### Biaxial strain in the (0001) plane as a control parameter for the volume per atom of Ti5TaAl2C4 (P3m1)

For Ti5TaAl2C4 (P3m1), the biaxial strain in the (0001) plane required to bring the volume per atom to 12.88 Å³, within 0.03 Å³, was established by a series of PET-OMat-S calculations with UPET. Only the settings -1.2, 0, +1.2 and +2.4 % could be sampled in the calculations.

The first calculation, performed at -1.2 %, yielded 12.66 Å³. The value obtained so far was too low. Since stretching a crystal usually gives it more volume, the search moved to 0 %, which gave 12.89 Å³. Agreement within the tolerance was thereby reached after two runs, and the search was ended. Exactly 12.88 Å³ would be reached at approximately -0.05 %, as estimated by interpolation between the runs.